The aim is to identify which of 10 crystals of space group R-3m that contain aluminium has a transverse speed of sound of 4.5 km/s, within 0.1 km/s. The transverse speed of sound is calculated for one candidate at a time, using PET-OMAD-S in UPET.

Values of the volume per atom from earlier calculations are available for each candidate and are shown in the table below.

\begin{tabular}{lr}
\hline
candidate & volume per atom (Å³) \\
\hline
Sc2AlIn2N5 & 11.144 \\
Sc2Al3Ga & 17.429 \\
GaAlSb2 & 23.160 \\
Li3Al2 & 15.931 \\
ScAlIn2N4 & 11.133 \\
Zr2AlRh4Pb & 16.453 \\
Hf2AlC & 16.290 \\
LiAlO2 & 8.039 \\
Al2Cu5Ag & 12.738 \\
AlIn4Sb4As & 25.547 \\
\hline
\end{tabular}

The selection of candidates is guided by earlier results for crystals of space group R-3m that contain aluminium, in which a larger volume per atom mostly goes with a lower transverse speed of sound. The search begins with AlIn4Sb4As. Its transverse speed of sound is calculated to be 1.7 km/s. The value lies below the target. The search therefore moves to Li3Al2, whose volume per atom of 15.931 Å³ is smaller, and obtains 4.5 km/s. The value agrees with the target of 4.5 km/s within the tolerance, so this crystal is the one being looked for.